### A search among films with (11-20) faces for a given surface energy

Which of 16 films with (11-20) faces has a surface energy of 1.61 J/m², within 0.07 J/m²? The surface energy is calculated with PBE in the unnamed code, one candidate at a time. The mean nearest-neighbour distance of each candidate is known from earlier calculations and is listed below.

```
candidate           crystal structure    film  mean nearest-neighbour distance (Å)
MoN(11-20)                   P6_3/mmc   5.7 Å                               2.0805
CuScO2(11-20)                P6_3/mmc   8.1 Å                               1.8914
In4SbAs3(11-20)                  P3m1   8.9 Å                               2.6751
ScAlO3(11-20)                     R3c  10.2 Å                               1.8980
TiAlO3(11-20)                     R-3   9.9 Å                               1.8717
LaErO3(11-20)                    P3m1   3.8 Å                               2.1709
CsKPtBr3Cl3(11-20)                R3m  11.2 Å                               2.6549
MgCdSe2(11-20)                    R3m  10.8 Å                               2.5812
HfAl(11-20)                   WC type   6.1 Å                               2.8440
Cs2O(11-20)                      R-3m   4.3 Å                               2.6573
WN(11-20)                     WC type   8.6 Å                               2.1371
Ga4SbAsP2(11-20)                  R3m   4.1 Å                               2.3768
ZnBe3Te2S2(11-20)                 R3m   7.7 Å                               2.2136
Ga4InSb5(11-20)                   R3m   4.5 Å                               2.6650
GaInAsN(11-20)                    R3m   5.6 Å                               2.1747
Al2O3(11-20)                     R-3c   4.8 Å                               1.8158
```

Earlier results for films with (11-20) faces show that a larger mean nearest-neighbour distance mostly comes with a lower surface energy. This trend guides the choice of candidates. The search starts with In4SbAs3(11-20), which gives 0.32 J/m². This is below the target, so the next candidate has a smaller mean nearest-neighbour distance: MoN(11-20), with a mean nearest-neighbour distance of 2.0805 Å. It gives 2.20 J/m². A linear estimate based on the last two results points to a mean nearest-neighbour distance of about 2.2671 Å, and ZnBe3Te2S2(11-20), the nearest remaining candidate at 2.2136 Å, yields 0.29 J/m². A straight line through the last two results puts the target at a mean nearest-neighbour distance of about 2.1216 Å. Of the remaining candidates, WN(11-20) comes nearest (2.1371 Å) and gives 1.63 J/m². This crystal therefore meets the criterion, and the search stops after four runs.